## Search over shear strain between [001] and [110] for a chosen mean nearest-neighbour distance of HfO2 (P4_2/nmc)

At which shear strain between [001] and [110] does the mean nearest-neighbour distance of HfO2 (P4_2/nmc) come to 2.0584 Å, within 0.0005 Å? This was determined from HSE06 calculations in the unnamed code. Runs can only be performed at the following settings: 0, +1.8, +3.6 and +5.4 %.

The initial run was done at 0 % and yields 2.0642 Å.

+3.6 % was taken next, giving 2.0583 Å. This follows because the first run, made at an extreme setting, was too high, so only settings on one side were left. With this, the tolerance is satisfied and the search was stopped.